This search looks for the pressure that brings the volume per atom of Al3AgSn (Cm) to 18.04 Å³, to within 0.09 Å³, using PBEsol in VASP 6.6.1. Runs are available at 0, 2.5, 5 and 10 GPa and at no other settings.

Starting at 0 GPa, the calculation returns 18.57 Å³. It is known that pressure lowers the volume per atom. Since the value found so far is too high, the search shifts accordingly to 2.5 GPa, where the result is 17.99 Å³. This settles the question: at 2.5 GPa the value comes to 17.99 Å³, within range of 18.04 Å³, and it took two runs to get there. To reach exactly 18.04 Å³, interpolation between the runs points to about 2.28 GPa.